A target volume per atom among crystals that contain lithium

We want a crystal with a volume per atom of 9.5 Å³, to within 0.6 Å³, from a list of 13 crystals that contain lithium. The calculations, with r2SCAN in VASP 6.6.1, go one candidate at a time.

We already know the mean atomic mass of all candidates. The table lists it.

| candidate | mean atomic mass (u) |
|---|---|
| LiCO2 (P2_1/c) | 13 |
| Li3MgCd4 (P-4m2) | 62 |
| LiMg2Pd (Heusler) | 40 |
| Li2MgSnSe3S (Pc) | 53 |
| LiYGe (P6_3mc) | 56 |
| Li2Sn (antifluorite) | 44 |
| LiCu2Sb2 (I4/mmm) | 76 |
| Na2LiF4 (spinel) | 18 |
| Li2ZrF6 (P-31m) | 24 |
| LiYTi2O6 (Pmn2_1) | 29 |
| KLiSnN2 (P-4m2) | 39 |
| LiZn (Fd-3m) | 36 |
| LiBr (zinc blende) | 43 |

The choice of candidates is guided by what earlier results show for crystals that contain lithium: a higher mean atomic mass usually comes with a larger volume per atom. The calculation for Li2ZrF6, the first candidate, gives 10.9 Å³. The result is above the target. Turning to a crystal with a lower mean atomic mass, we pick Na2LiF4 (18 u) and get 12.5 Å³. With Na2LiF4, the value went the wrong way despite the rule of thumb. Clearly the mean atomic mass is not the only factor, and the search continues. To bring the value down toward the target, we take LiCO2, with a lower mean atomic mass of 13 u. Its result is 9.2 Å³. This result is within the tolerance, and so this crystal is the answer to the search.